Which of 11 crystals of four elements has an effective electron mass of 0.327 mₑ, within 0.010 mₑ? Candidates are calculated one by one with HLE17 in VASP 6.6.1. Geometries were taken from PBEsol relaxations done before these calculations. Candidates and their band gap, from earlier calculations:

| candidate | band gap (eV) |
|---|---|
| ZnAlSbSe (R3m) | 0.90 |
| La2MnCdO6 (R-3) | 1.94 |
| AlHgSbSe (R3m) | 0.46 |
| MgZn3Se2S2 (Cmm2) | 2.90 |
| Zn3CdSe2S2 (Cmm2) | 2.34 |
| Zn3PbSe2S2 (Cmm2) | 1.67 |
| MgBeHg2Te4 (P3m1) | 0.76 |
| MgBeCd2Te4 (P3m1) | 1.99 |
| MgZn2BeTe4 (P3m1) | 2.42 |
| AlCdSbSe (R3m) | 1.22 |
| Zn3SnSe2S2 (Cmm2) | 1.25 |

Among crystals of four elements, those with a larger band gap mostly have a larger effective electron mass, according to earlier results. The choice follows that. The first candidate is AlCdSbSe. Its effective electron mass comes out as 0.134 mₑ. The last result is below the target, so the search moves to a larger band gap. Zn3PbSe2S2, with 1.67 eV, gives 0.340 mₑ. Too high. A crystal with a smaller band gap comes next: Zn3SnSe2S2, at 1.25 eV. It gives 0.332 mₑ. That matches 0.327 mₑ within the tolerance, so this is the crystal.